A crystal with the wanted density of states near the Fermi level among crystals that contain hafnium

Among 13 crystals that contain hafnium, I looked for one with a density of states near the Fermi level of 0.366 states/eV per atom, within 0.030 states/eV per atom, calculating one at a time with PBEsol in Quantum ESPRESSO. For each candidate, the mean nearest-neighbour distance is known from previous calculations:

| candidate | structure | mean nearest-neighbour distance (Å) |
|---|---|---|
| Sc2Hf3PC4 | R3m | 2.3097 |
| HfTaC2 | P-6m2 | 2.1612 |
| HfMoSi | P3m1 | 2.5282 |
| HfGa2Co2 | I4/mmm | 2.4167 |
| Hf5As4C | R-3m | 2.5715 |
| HfNb | P2_1/m | 2.8335 |
| Hf3V2N5 | Immm | 2.1275 |
| Hf3Pt | P6_3/mmc | 2.8918 |
| HfAlTlAs2 | P-4m2 | 2.7247 |
| HfTiSi2 | P2_1/m | 2.5162 |
| HfTi2N3 | I4/mmm | 2.0879 |
| HfCoW | Fmmm | 2.5427 |
| HfSi | Pnma | 2.5691 |

Earlier results for crystals that contain hafnium show that those with a larger mean nearest-neighbour distance mostly have a higher density of states near the Fermi level as well, so I used that to guide the choice. The first candidate was Hf3V2N5, and its density of states near the Fermi level came out as 0.592 states/eV per atom. Too high, so I picked HfTi2N3, whose mean nearest-neighbour distance of 2.0879 Å is smaller. Its result was 0.360 states/eV per atom. That puts it within the tolerance, so I stopped the search with this crystal.